# Crystals that contain titanium screened by effective electron mass

Task: among 8 crystals that contain titanium, find one whose effective electron mass is 0.562 mₑ, within 0.004 mₑ. The effective electron mass comes from LDA calculations in Quantum ESPRESSO 7.5, done one at a time. For each candidate, the band gap is already known from previous calculations. The table lists these values.

```json
[
  {"candidate": "BaSrHfTiO6", "structure": "Pmm2", "band gap (eV)": 2.5},
  {"candidate": "SrCaTi2O6", "structure": "P4/mmm", "band gap (eV)": 1.9},
  {"candidate": "Mg2TiO4", "structure": "P4_122", "band gap (eV)": 3.5},
  {"candidate": "La2Ti3Ag2O10", "structure": "I4/mmm", "band gap (eV)": 1.3},
  {"candidate": "SrTiO3", "structure": "cubic perovskite", "band gap (eV)": 1.9},
  {"candidate": "Mg2HfTiO6", "structure": "Fm-3m", "band gap (eV)": 1.2},
  {"candidate": "BaTiO3", "structure": "cubic perovskite", "band gap (eV)": 1.8},
  {"candidate": "BaSrTi2O6", "structure": "P4/mmm", "band gap (eV)": 1.8}
]
```

Earlier results for crystals that contain titanium show that those with a larger band gap mostly have a larger effective electron mass. This guides the choice of the next candidate.

For a start, Mg2TiO4 is taken. Its effective electron mass is 3.865 mₑ. Too high. The search moves to a smaller band gap and takes La2Ti3Ag2O10 (1.3 eV). Its result is 0.562 mₑ. That settles it: this is the crystal that was looked for.